This search concerns LiCl (rock salt): which biaxial strain in the (111) plane brings its static permittivity to 12.65, within 0.20? Each run is a calculation with PBEsol in Quantum ESPRESSO 7.5. The available settings are limited to 0, +1, +2 and +3 %, and no runs can be made at other values.

The search begins at 0 %, with a result of 11.53. Since the first run was made at an extreme setting and returned a value that was too low, the search can continue in one direction only. The next run used +1 % and gave 12.32.

Going further in the same direction, to +2 %, gives 13.24. Since +1 % and +2 % are neighbours among the available settings and bracket the target of 12.65 without either meeting the tolerance, no suitable setting exists. The better of the pair is +1 %, which gives 12.32. A linear fit between the two results puts the crossing at about +1.4 %.